Identifying a crystal with the target density among crystals of space group Imm2

To find a density of 4.45 g/cm³ within 0.05 g/cm³ among 11 crystals of space group Imm2, candidates are calculated one at a time with PBE+D3 in CP2K. The known mean atomic mass of the candidates is as follows:

```
candidate  mean atomic mass (u)
In3Sb2As                  110.5
Cd3Te2Se                  111.9
SrCuPbO3                   67.7
In3AsP2                    80.2
GaIn2Sb3                  110.8
In2B3As5                   63.7
Ga3As2N                    62.2
MgZn2Te3                   89.6
Ga3AsP2                    57.7
ZnCd4Te5                  115.3
MgSiO3                     20.1
```

For crystals of space group Imm2, earlier results indicate that the density is mostly higher where the mean atomic mass is higher. This guides the choice.

The search begins with Ga3As2N, with a density of 5.47 g/cm³. Too high. The next candidate has a lower mean atomic mass: MgSiO3, at 20.1 u, gives 3.77 g/cm³. Too low. The next candidate has a higher mean atomic mass: Ga3AsP2, at 57.7 u, gives 4.47 g/cm³. This result is within tolerance of the target, so this is the crystal sought.